### Finding the biaxial strain in the (0001) plane that gives Ir3RuO8 (R-3) a chosen volume per atom

The aim is to find the biaxial strain in the (0001) plane giving Ir3RuO8 (R-3) a volume per atom of 9.45 Å³, accurate to 0.01 Å³. Each run is an AM05 calculation in VASP. We can run calculations at -2.4, -1.6, -0.8 and 0 % and at no other settings.

A first calculation at 0 % yields 9.55 Å³. The value so far is too high. Since stretching a crystal usually gives it more volume, the next run moves to −1.6 %, which gives 9.36 Å³.

A linear estimate from the last two runs gives about −0.84 %. The nearest setting we can use is −0.8 %, and it yields 9.45 Å³. That is close enough to the target of 9.45 Å³, and the search stops after three runs.